Finding the right share of Mg replaced by Cd for the volume per atom of MgZnO2 (P3m1)

Which share of Mg replaced by Cd puts the volume per atom of MgZnO2 (P3m1) at 13.1 Å³, allowing 0.1 Å³ either way? Runs with r2SCAN+rVV10 in the unnamed plane-wave code provide the answer. The calculations could be run only at 0, 33.3, 66.7 and 100 %.

At 33.3 %, the first calculation yields 12.3 Å³. That is too low. A single run does not show which way to go, so a second run follows at 100 %. It gives 13.8 Å³. The last two runs define a straight line. It hits the target at roughly 69 %. At 66.7 %, the nearest setting, the value is 13.0 Å³. This result is close enough to the target of 13.1 Å³. The search is over after three runs.